This search looks for the biaxial strain in the (111) plane that gives CdTe (rock salt) a strain normal to the plane of -1.5 %, within 0.1 %. All runs use HSE06 in VASP. The available settings are -1.5, -0.75, +0.75 and +1.5 %, and no others can be run.

Starting at +0.75 %, we get -0.7 %.

The value so far is too high. Since a crystal that is stretched in a plane usually gets thinner across it, the next setting to try is +1.5 %, and it gives -1.4 %. This falls inside the tolerance, so the search is finished.